We are given 11 crystals of space group P2/m and wish to find one whose lattice parameter b lies within 0.02 Å of 3.43 Å. The lattice parameter b is computed for a single candidate at a time, with rev-vdW-DF2 in CP2K.

We start from the following table, which gives the known mean atomic mass of each candidate.

```
candidate   mean atomic mass (u)
ZrPtS4                        69
HfPtTe2Se2                   131
HfSeS                         97
InAu2PdSn4                   136
TaPtSe4                      115
PtWSe4                       116
SrZn2N2                       49
PtReS4                        85
PtWS4                         85
ScTaBi2Cl2                   119
PtWTe4                       148
```

Previous results for crystals of space group P2/m suggest that a higher mean atomic mass generally accompanies a larger lattice parameter b. The choice of candidate is guided by this.

For the first candidate, ZrPtS4, we obtain a lattice parameter b of 3.62 Å. The result is above the target. The next candidate should have a lower mean atomic mass, and SrZn2N2, at 49 u, gives 3.43 Å. With this result we have found the crystal sought, and the search ends.